## Finding the biaxial strain in the (10-10) plane that gives Zn3CdS4 (P3m1) a chosen density

Here the task is to find the biaxial strain in the (10-10) plane that brings the density of Zn3CdS4 (P3m1) to 4.36 g/cm³, with a tolerance of 0.01 g/cm³. The runs are done with PET-MAD-S 1.6+D3(BJ) in UPET 0.3.1. I can only run the calculation at -0.75, 0, +0.75 and +1.5 %, so I will restrict the search to these settings.

To start, I take -0.75 % and get 4.43 g/cm³. Since the value is too high and stretching a crystal usually lowers its density, I shift to 0 %. The result there is 4.40 g/cm³. From a straight line through the two latest points I estimate about +1.00 %. So I run at +0.75 %, the nearest setting available, and find 4.36 g/cm³. This is close enough to the target of 4.36 g/cm³, and the search ends after three runs.